# The strain along [001] under uniaxial stress needed for a given density of SiO2 (C222_1)

At which strain along [001] under uniaxial stress does the density of SiO2 (C222_1) reach 2.160 g/cm³, within 0.005 g/cm³? Calculations with PBE in VASP 6.6.1 answer the question. Calculations are available only at -2, -1, 0, +1 and +2 %.

At 0 %, the first calculation gives 2.111 g/cm³. The value found up to this point is too low. Stretching a crystal usually lowers its density, so the search moves to −1 %, where the result is 2.133 g/cm³. On a straight line through the last two runs, the target falls at roughly −2.2 %. The next run is therefore at −2 %, which gives 2.157 g/cm³. The result is within the tolerance, and with that the search is complete after three runs.